# A target work function among films that contain silicon

Among 8 films that contain silicon, I looked for one with a work function of 3.466 eV, give or take 0.040 eV. Each candidate was calculated separately with PBE in VASP. For each candidate, the mean nearest-neighbour distance is already available from earlier calculations:

| candidate | crystal structure | film | mean nearest-neighbour distance (Å) |
|---|---|---|---|
| VFeCoSi(110) | F-43m | 4.0 Å | 2.28 |
| TiPtSi2(100) | Pmn2_1 | 8.1 Å | 2.51 |
| HfTi2NbSi4(010) | – | 10 Å, Nb at the surface | 2.50 |
| Ni2RuSi6(110) | Immm | 12.7 Å | 2.33 |
| LaMnSi2(001) | Cmcm | 4.0 Å | 2.57 |
| IrRuSi4(11-20) | R-3m | 4.0 Å | 2.38 |
| NiRuSi2(100) | P2_1 | 4.6 Å | 2.37 |
| HfPtSi2(010) | Pmn2_1 | 11.5 Å | 2.54 |

What helps here is that, in earlier results for films that contain silicon, a larger mean nearest-neighbour distance has mostly come with a smaller work function. So the mean nearest-neighbour distance can guide which one to check. The first calculation is for HfPtSi2(010). It gives 3.821 eV. That's too high, so next is a crystal with a larger mean nearest-neighbour distance: LaMnSi2(001), at 2.57 Å. It gives 3.465 eV. This crystal fits 3.466 eV, which means the search is over after two runs.